The task was to identify, among 9 crystals of three elements, a crystal with a c-axis Drude plasma energy of 3.80 eV ± 0.07 eV. I calculated candidates one by one using PBEsol in VASP 6.6.1. The table below gives the Fermi velocity of each candidate, taken from earlier calculations.

```
candidate         mean Fermi velocity (×10⁵ m/s)
InAgPt2 (P4/mmm)                            5.95
TaNbAg2 (P4/mmm)                            4.94
TaAlN2 (P3m1)                               3.17
HfNbGe2 (P4/mmm)                            4.05
GaInP2 (R-3m)                               7.07
CoRu2W (P4/mmm)                             4.09
AlCoIr2 (P3m1)                              2.69
TiAlCu2 (P4mm)                              3.62
TiCuS2 (P-3m1)                              3.49
```

Earlier results for crystals of three elements link the two properties: a higher Fermi velocity mostly means a higher c-axis Drude plasma energy. I pick the candidate accordingly.

I started with HfNbGe2 and obtained 4.79 eV. The result is above the target. Next came TaAlN2, with a lower Fermi velocity of 3.17 ×10⁵ m/s, which gave 3.76 eV. This crystal is the one I was looking for.